The question addressed here is which of 12 crystals that contain zinc has a minimum optical phonon frequency of 83.92 cm⁻¹, within 2.00 cm⁻¹. The minimum optical phonon frequency is calculated for one candidate at a time with SevenNet-0 in SevenNet 0.13.0. The bulk moduli of the candidates are known from previous calculations and are given below.

| candidate | bulk modulus (GPa) |
|---|---|
| MnZn4S5 (P6_3mc) | 65 |
| ZnSiO3 (R32) | 193 |
| ZnIn4SnN6 (Cm) | 120 |
| TiZn2Co (P4/mmm) | 143 |
| Li3ZnCo2O6 (C2/m) | 90 |
| ZnCdGeO4 (Imma) | 132 |
| Zn3AlAg3Sn (Pm) | 66 |
| Zn3Se2S (I-4m2) | 62 |
| ZrTiZn2O6 (R3) | 92 |
| Zn3Hg2Se5 (Imm2) | 49 |
| MnZnS2 (R3m) | 64 |
| Zn3TeS2 (P3m1) | 61 |

For crystals that contain zinc, the bulk modulus and the minimum optical phonon frequency have been found to rise together in most cases, which informs the selection of the next candidate.

The first calculation concerns Zn3Se2S and yields a minimum optical phonon frequency of 70.76 cm⁻¹. As the result is too low, Zn3AlAg3Sn is chosen next, its bulk modulus of 66 GPa being higher. It produces 35.67 cm⁻¹. Against the expectation from the rule of thumb, Zn3AlAg3Sn gives a value further from the target. The bulk modulus is therefore not the sole factor, and the search proceeds. Since the value falls short of the target, the search turns to a crystal with a higher bulk modulus, namely ZnIn4SnN6 (120 GPa). The result is 83.51 cm⁻¹. The value lies within the tolerance of the target, and the crystal sought has been identified after three runs.